**A target formation energy among crystals of four elements**

The target is a formation energy of -0.4118 eV/atom, with a tolerance of 0.0900 eV/atom, and the candidates are 13 crystals of four elements. Their formation energy is calculated one by one with MACE-MPA-0 in MACE. Earlier calculations give the mean nearest-neighbour distance for each candidate, as shown in the following table.

```
candidate    structure  mean nearest-neighbour distance (Å)
Sr3TaNb2O9       P-3m1                               2.1913
TaNb4C2N3        P-6m2                               2.2398
NbAlPb2O6         Amm2                               2.0424
AlGa2As2P         P3m1                               2.4272
Al3Ga4InSb8       P3m1                               2.6928
AlGa3AsP3           Cm                               2.3889
Ba3SrSn4O12       Pmm2                               2.2151
Li2Pd3Se8S        R-3m                               2.5426
BaSrSn2S6         Imm2                               2.6660
InCuIr4O8        F-43m                               2.0890
In6SbAs4P           R3                               2.6541
ScAl2InN4         P2/m                               2.1273
Ca2NbBiO6         Pmm2                               2.0700
```

The choice was guided by a trend seen in earlier results for crystals of four elements, namely that a larger mean nearest-neighbour distance mostly comes with a higher formation energy.

For Ca2NbBiO6, the first candidate, the formation energy is -2.4673 eV/atom. This is too low, so a crystal with a larger mean nearest-neighbour distance is tried next: Li2Pd3Se8S, whose mean nearest-neighbour distance is 2.5426 Å. It gives -0.3059 eV/atom. The value exceeds the target, and the search therefore moves to a smaller mean nearest-neighbour distance. For AlGa3AsP3, with a mean nearest-neighbour distance of 2.3889 Å, the result is -0.4541 eV/atom. The result agrees with the target of -0.4118 eV/atom within the tolerance, and the search among the crystals ends here.